The task is to find, among 11 crystals that contain thallium, one whose shortest interatomic distance is 3.499 Å within 0.050 Å. The shortest interatomic distance comes from PBEsol calculations in the unnamed plane-wave code, run for one candidate at a time.

Here is the mean atomic mass for all candidates, which was known beforehand.

| candidate | structure | mean atomic mass (u) |
|---|---|---|
| Tl2GeF6 | P-3m1 | 66.2 |
| Rb2TlRhF6 | Fm-3m | 59.2 |
| MnTlF3 | Pm-3m | 63.3 |
| TlCl | NiAs type | 119.9 |
| La3Tl | Cu3Au type | 155.3 |
| TlSe | I4/mcm | 141.7 |
| TlCdI3 | cubic perovskite | 139.5 |
| TaTlO3 | cubic perovskite | 86.7 |
| TlGaO2 | R-3m | 76.5 |
| KTlS2 | R-3m | 76.9 |
| AlTlF4 | P4/mmm | 51.2 |

The choice follows a trend seen in earlier results for crystals that contain thallium: those with a higher mean atomic mass mostly have a larger shortest interatomic distance as well.

1. I started with TlGaO2 and got a shortest interatomic distance of 2.039 Å.
2. To bring the value up, the next candidate has a higher mean atomic mass: TlSe (141.7 u). The result is 2.698 Å.
3. Too low. The next candidate is La3Tl, whose mean atomic mass is higher at 155.3 u, and it gives 3.517 Å.

The value is acceptably close to 3.499 Å, which makes this crystal the answer.